At which pressure does the mean nearest-neighbour distance of Co2PdRuGe2 (P-6m2) come to 2.4185 Å, within 0.0080 Å? We answer this with PBE calculations in Quantum ESPRESSO. Runs are available at 0, 5, 10 and 20 GPa and at no other setting.

A first calculation at 0 GPa gives 2.4896 Å. The value so far is too high. Since pressure usually brings the atoms closer together, the search moves to 5 GPa, which gives 2.4616 Å.

From the last two runs, a linear estimate puts the target at about 12.7 GPa. The run at 10 GPa, the nearest available setting, returns 2.4416 Å. Drawing a straight line through the last two results places the target near 15.8 GPa. We take 20 GPa, the nearest setting we can use, and obtain 2.4031 Å. Settings 10 GPa and 20 GPa are neighbours, and their results enclose the target of 2.4185 Å. Neither result lies within the tolerance, so the search stops without a match. The nearest result belongs to 20 GPa (2.4031 Å), and a straight line between the two reaches 2.4185 Å at roughly 16.0 GPa.